Using r2SCAN in VASP, we look for the biaxial strain in the (010) plane at which Cd6TeSe5 (Cm) reaches a minimum direct gap of 0.570 eV, allowing 0.010 eV either way. Runs can only be done at the following settings: 0, +0.75, +1.5 and +2.25 %.

The first result, at 0 %, is 0.829 eV. With the first run at one end of the range and its value too high, the remaining choices all lie on one side. Running +1.5 % gives 0.665 eV.

From a straight line through the last two points, the target should be at roughly +2.37 %. At +2.25 %, the nearest setting, we get 0.576 eV. This is close enough to the target of 0.570 eV, which ends the search after three runs.